Setting the volume per atom of SnO2 (rutile) by varying the biaxial strain in the (100) plane

We determine the biaxial strain in the (100) plane at which SnO2 (rutile) has a volume per atom of 12.52 Å³. The tolerance is 0.01 Å³. Calculations use SevenNet-l3i5 as implemented in SevenNet. Calculations are available only at -1, 0, +1 and +2 %.

We begin with 0 %, which gives 12.61 Å³.

The result to date is too high. The next step follows from the fact that stretching a crystal usually gives it more volume. Setting -1 % gives 12.52 Å³.

It matches 12.52 Å³ within the tolerance. The search ends after two runs.